The task is to find, among 8 crystals of space group I-4 that contain tellurium, the one with a band gap of 1.7 eV within 0.1 eV. Calculations with LDA in Quantum ESPRESSO treat the candidates one by one. The geometries rest on a prior relaxation with PBEsol, a different method from the one used for the values.

Below, the table shows the mean atomic mass of each candidate, available beforehand.

| candidate | mean atomic mass (u) |
|---|---|
| Ag2SnPbTe4 | 132 |
| Cu2SnPbTe4 | 120 |
| Li2AlInTe4 | 83 |
| Cd5Te4Se | 115 |
| BeTeO4 | 33 |
| LiGa2AgTe4 | 96 |
| Li2SnPbTe4 | 106 |
| Au2SnPbTe4 | 154 |

The search relies on a trend from earlier results for crystals of space group I-4 that contain tellurium: where the mean atomic mass is higher, the band gap is mostly smaller.

The search starts with Cd5Te4Se, whose band gap comes out at 0.4 eV. The value is too low, so Li2AlInTe4, with a lower mean atomic mass of 83 u, comes next and gives 1.7 eV. Li2AlInTe4 meets the target with 1.7 eV, after two runs.